Our question concerns PtIrSiGe (Pm): which biaxial strain in the (010) plane yields a density of 13.039 g/cm³ within 0.020 g/cm³? We proceed by running r2SCAN calculations in VASP 6.6.1. Since calculations could be done at -1.5, -0.75, 0, +0.75 and +1.5 % only, the question must be answered among these values.

At −0.75 %, the starting point, the result is 13.347 g/cm³. Because stretching a crystal usually lowers its density and the current value is too high, the search moves to 0 %. The result there is 13.241 g/cm³.

A linear estimate based on the last two results gives about +1.43 %. The closest setting available is +1.5 %, and there the result is 13.043 g/cm³. This lies within the tolerance, so 13.039 g/cm³ counts as reached after three runs in total.